**Finding the biaxial strain in the (0001) plane that gives ZnGeN2 (R-3m) the elastic constant C11 we want**

For ZnGeN2 (R-3m), we look for the biaxial strain in the (0001) plane that brings the elastic constant C11 to 484.6 GPa, within 4.0 GPa. Each run uses PBEsol in Quantum ESPRESSO. Here the calculations cover -1, -0.5, 0, +0.5 and +1 % and no other settings.

At 0 %, our first calculation gives 446.2 GPa.

We need a higher value but can't tell the direction from one run, so we check −1 %. It gives 481.9 GPa. We now hit 484.6 GPa within the tolerance, which finishes the search after two runs.